# Tuning the lattice parameter b of Al2Ga2SbAs3 (Fmm2) through the pressure

For Al2Ga2SbAs3 (Fmm2), the aim is a lattice parameter b of 8.08 Å, within 0.01 Å, and the quantity to be varied is the pressure. The calculations were carried out at the GFN1-xTB level in tblite. Calculations are, however, available only at 0, 1, 2, 3 and 4 GPa, so the answer must be drawn from these settings alone.

The first run, at 0 GPa, gives 8.17 Å. It is known that pressure usually shortens the lattice parameters. As the result obtained so far is too high, the search moves accordingly to 1 GPa, where the value is 8.12 Å. A linear estimate from the last two points places the target near 1.8 GPa, so the next run is at 2 GPa, the closest setting available. It gives 8.08 Å. With 8.08 Å at 2 GPa, the target of 8.08 Å is met, after three runs.

For reference, every run is gathered in the following table, arranged in the order in which it was made.

| pressure (GPa) | b (Å) |
|---|---|
| 0 | 8.17 |
| 1 | 8.12 |
| 2 | 8.08 |